**The band gap of crystals that contain tin and the choice of one crystal to match a target**

We searched among 13 crystals that contain tin for one with a band gap of 1.531 eV, within 0.100 eV, calculating the band gap of one candidate at a time with r2SCAN in VASP 6.6.1. The structures used here had first been relaxed with a different method, PBE.

The table below listed the candidates with their mean atomic mass, which was known before the search began.

```
candidate    structure  mean atomic mass (u)
HgSnTeSe        P4/mmm                   131
TaSn2BiO6        Fm-3m                    72
Sr2NbSnO6       P4/mmm                    48
Si6Ge2Sn3C          Cm                    57
Sr2In2SnPb        P3m1                   122
HfSiSnO6            P2                    47
Cd4SiSnO8         P2/m                    52
SnPbO3            Amm2                    75
YAuSn           P6_3mc                   135
HfSnS4          I4_1/a                    71
SiGe2Sn3O12         P2                    40
HfSnO4          I4_1md                    60
Si2Ge3Sn6Pb         C2                    99
```

The choice was guided by earlier results for crystals that contain tin: among them, a higher mean atomic mass mostly came with a smaller band gap.

1. The search started with YAuSn. Its band gap was 0.000 eV.
2. The last value fell short of the target, so Si2Ge3Sn6Pb, with its lower mean atomic mass of 99 u, was calculated next, giving 0.000 eV.
3. The value lay below the target, so the search moved to a lower mean atomic mass. For HfSnO4, with 60 u, the calculation gave 2.715 eV.
4. The linear estimate from the last two runs was a mean atomic mass of about 77 u. Among the crystals left, SnPbO3, at 75 u, was nearest, and its calculation gave 1.510 eV.

The result was within the tolerance of the target, which identified this crystal as the one sought.